## Finding the biaxial strain in the (10-10) plane that gives ScGa2InO6 (P-3m1) a chosen volume per atom

The question is: what biaxial strain in the (10-10) plane brings the volume per atom of ScGa2InO6 (P-3m1) to 10.908 Å³, to within 0.020 Å³? The calculations use PBEsol in ABINIT. For this question, the set of allowed settings is fixed: -3, -2, -1 and 0 %.

Run 1 is at 0 % and gives 11.245 Å³. The next run uses −2 % and gives 11.023 Å³. This choice follows from two facts: the value so far is too high, and stretching a crystal usually gives it more volume.

The linear estimate from the last two runs is about −3.0 %. At −3 %, the nearest available setting, the result is 10.913 Å³. This lies within the tolerance around the target, and the search is complete after three runs.